Pressure and the static permittivity of CaO (rock salt): locating a target value

The task is to find the pressure at which CaO (rock salt) has a static permittivity of 12.5. A deviation of 0.1 is allowed. Each run is a calculation with LDA, done in the unnamed plane-wave code. The allowed settings are 0, 4, 8 and 12 GPa. We cannot run a calculation at any other setting.

We start at 0 GPa. The result is 14.9. Since the first run sits at the end of the range and gives a value that is too high, only one direction is open. We try 4 GPa. This gives 13.8.

By a linear estimate, the target is reached at about 8.7 GPa. We take 8 GPa, the nearest setting. The run gives 13.1. Draw a straight line through the last two results. It meets the target near 11.4 GPa. We run at 12 GPa, the closest setting. The result is 12.5. The target of 12.5 is reached within the tolerance. The search ends after four runs.